We search for the strain along [11-20] under uniaxial stress that brings the volume per atom of LaY2ScO6 (R3) to 14.56 Å³. The tolerance is 0.01 Å³. All runs use PBE in Quantum ESPRESSO 7.5. Runs are possible only at -2, -1, 0, +1 and +2 %.

The search begins with a run at 0 %, which gives 14.47 Å³. The value so far is too low. We know that stretching a crystal usually gives it more volume. This points to +1 % as the next setting. It gives 14.51 Å³.

A linear estimate from the last two runs points to about +2.3 %. We run at +2 %, the closest setting available. The result is 14.56 Å³. This result meets the target. The search stops after three runs.